This part records a search among 10 chlorine-doped crystals for a change in volume per atom of 5.61 %, within 0.20 %. Each candidate was calculated on its own with PBE in VASP. From earlier calculations I already have the distance to the site's neighbours of every candidate. They are listed here:

```
candidate  crystal structure                      defect  mean distance to neighbours (Å)
CuBiSeO               P4/nmm  Cl-doped, cell of 32 atoms                             3.21
ZnO                 wurtzite  Cl-doped, cell of 36 atoms                             2.43
Nb2BiSbS4              P-3m1  Cl-doped, cell of 32 atoms                             2.55
Al2P3H3O9             P6_3/m  Cl-doped, cell of 34 atoms                             2.33
Pd2Te2SeS                 Pm  Cl-doped, cell of 24 atoms                             2.70
ZnCd3S4                P-43m  Cl-doped, cell of 32 atoms                             2.78
TlAgSe                  Pnma  Cl-doped, cell of 24 atoms                             3.06
LiScS2                  P3m1  Cl-doped, cell of 36 atoms                             2.58
SrCu2O2             I4_1/amd  Cl-doped, cell of 30 atoms                             2.45
TeO3                    R-3c  Cl-doped, cell of 32 atoms                             2.40
```

Earlier results show that, among chlorine-doped crystals, a larger distance to the site's neighbours mostly goes with a smaller change in volume per atom. This guided which candidate I tried next.

I started with Cl-doped TlAgSe, whose change in volume per atom came out as 1.58 %. The result was below the target, so the next run was Cl-doped SrCu2O2, with its smaller distance to the site's neighbours of 2.45 Å. It gave 3.78 %. That is too low, so I moved to a crystal with a smaller distance to the site's neighbours: Cl-doped Al2P3H3O9, at 2.33 Å. It gave 5.60 %. With this result within the tolerance, the search is over after three runs, and this is the crystal I was after.